We look for a crystal with an electron affinity of 3.22 eV, within 0.03 eV, among 11 films with (11-20) faces, calculating one candidate after another with HSE06 in VASP. Each structure had first been relaxed with PBEsol, a separate method from that used for the calculations themselves. Here are the candidates alongside their band gap, as found in earlier calculations.

| candidate | crystal structure | film | band gap (eV) |
|---|---|---|---|
| CdPb3S4(11-20) | R-3m | 10.2 Å | 1.15 |
| Mg2Zn2TeSe3(11-20) | – | 8 Å, Te at the surface | 3.18 |
| CdPbTe2(11-20) | R-3m | 8.8 Å | 1.12 |
| HgS(11-20) | wurtzite | 4.2 Å | 2.40 |
| GaInSb2(11-20) | P3m1 | 8.9 Å | 1.48 |
| AlGa4As3P2(11-20) | R3m | 7.9 Å | 1.74 |
| CdHgS2(11-20) | P3m1 | 8.3 Å | 2.33 |
| Sn2PbSe3(11-20) | P-3m1 | 4.2 Å | 1.76 |
| MnCdTe2(11-20) | P3m1 | 6.8 Å | 2.08 |
| YSc2Cu3O6(11-20) | – | 10 Å, Y at the surface | 2.77 |
| AlGaPN(11-20) | P3m1 | 6.9 Å | 2.39 |

Previous results for films with (11-20) faces suggest a useful rule: where the band gap is larger, the electron affinity is mostly smaller. The search makes use of this.

We start with Sn2PbSe3(11-20), which gives 3.30 eV. Too high, so we turn to a larger band gap, choosing CdHgS2(11-20) (2.33 eV), which gives 4.17 eV. The result for CdHgS2(11-20) moved away from the target, against the rule of thumb, so the band gap is not all that counts. The search goes on. To bring the value down, the next choice has a larger band gap: Mg2Zn2TeSe3(11-20), at 3.18 eV, giving 3.21 eV. This is the crystal being sought, so the search ends here.